We want to find the biaxial strain in the (0001) plane at which LuYN2 (P-3m1) has a mean nearest-neighbour distance of 2.4178 Å, within 0.0020 Å. The runs are done with PBEsol, using VASP 6.6.1. The calculations are limited to a fixed set of settings, namely -1.2, 0, +1.2 and +2.4 %, and no values in between are available.

The first run, at 0 %, gives 2.3883 Å.

The value so far is too low. Since stretching a crystal usually moves its atoms apart, the next setting should lie on the side this indicates, and so we take +2.4 %, which gives 2.4182 Å.

With this the target of 2.4178 Å is reached within the tolerance, and the search ends after two runs.

An interpolation between the runs places exactly 2.4178 Å at roughly +2.37 %.